# Adjusting the lattice parameter a of TiAu (P4/nmm) by varying the share of Au replaced by Ag

We wish to determine the share of Au replaced by Ag that brings the lattice parameter a of TiAu (P4/nmm) to 3.2964 Å, to within 0.0010 Å. The calculations are made in the unnamed plane-wave code with PBEsol. It should be kept in mind that runs are possible at 0, 6.25, 12.5 and 25 % and at no other settings.

A first calculation is made at 25 %. The result is 3.2853 Å.

With the first run at an end of the range and its result too low, the remaining candidates lie on one side. 6.25 % is run next and gives 3.3001 Å.

Assuming a straight line through the two most recent points, we expect the target at about 10.9 %. The run at 12.5 %, the nearest available setting, gives 3.2969 Å.

With this result the target is met within the tolerance. In total the search required three runs.